The search covers 10 point defects in crystals that contain barium. Maximum gap near the Fermi level is calculated successively with r2SCAN+rVV10 in the unnamed plane-wave code until a value within 0.1 eV of 2.5 eV is found. The table lists the change in volume per atom of every candidate, taken from earlier calculations.

```
candidate,crystal structure,defect,change in volume (%)
Ba2In2O5,Ima2,"Cd-doped, cell of 36 atoms",0.3
Ba2SnO4,I4/mmm,"Pb-doped, cell of 35 atoms",1.5
BaAl2O4,P6_322,"S-doped, cell of 42 atoms",4.3
BaYCuS3,Cmcm,"Zn-doped, cell of 36 atoms",0.5
BaBiO3,C2/m,12.5% As,-2.7
BaScCuSe3,Cmcm,16.7% Pb,3.6
Ba4Zr3O10,I4/mmm,"Br-doped, cell of 34 atoms",4.2
BaCuSi2P3,P2_1/m,"Al-doped, cell of 28 atoms",0.2
BaSrTi2O6,P4mm,"Pb-doped, cell of 40 atoms",0.5
Ba2ZrO4,I4/mmm,"S-doped, cell of 35 atoms",4.1
```

Among point defects in crystals that contain barium, a larger change in volume per atom has mostly gone with a larger maximum gap near the Fermi level in earlier results, and the search uses this.

First calculated: BaScCuSe3 with 16.7% Pb, with a maximum gap near the Fermi level of 0.9 eV.

The value is too low. S-doped BaAl2O4, whose change in volume per atom is larger at 4.3 %, is calculated next and gives 4.3 eV.

Linear estimate from the last two results: change in volume per atom ≈ 3.9 %. Nearest remaining candidate: S-doped Ba2ZrO4 (4.1 %), result 3.3 eV.

No untried candidate has a change in volume per atom in the interval from 3.6 % to 4.1 %, which is where the results so far and the search rule place the wanted crystal. The search therefore ended without finding it. The closest result was 3.3 eV, obtained for S-doped Ba2ZrO4.